Using PET-MAD-S 1.6 in UPET 0.3.1, we searched for the share of Ta replaced by W at which the mean nearest-neighbour distance of Ta (bcc) equalled 2.8626 Å within 0.0060 Å. Runs could be carried out only at 0, 25, 50, 75 and 100 %, so the search was restricted to these settings.

Starting at 50 %, we found 2.7975 Å. The value was too low. Since one run could not tell us the direction, we tried 100 % next and obtained 2.7458 Å. The last step went the wrong way, so the next run was made on the other side, at 25 %. It gave 2.8288 Å.

The direction was right, though the step was too small. A run at 0 %, further along, gave 2.8663 Å. The value was within the tolerance of the target, which ended the search. Had we wanted exactly 2.8626 Å, interpolation between the runs suggested a setting of about 2.5 %.